We look for the biaxial strain in the (001) plane at which the density of TiCd (P4/nmm) reaches 6.941 g/cm³ within 0.006 g/cm³, and answer this with PET-MAD-S 1.6 calculations in UPET. The available settings are 0, +1, +2 and +3 %, and no others.

A first calculation at +2 % gives 6.981 g/cm³.

So far the result is too high, and stretching a crystal usually lowers its density. The search therefore continues with +3 % and obtains 6.943 g/cm³.

The value falls within the tolerance, and the search concludes here.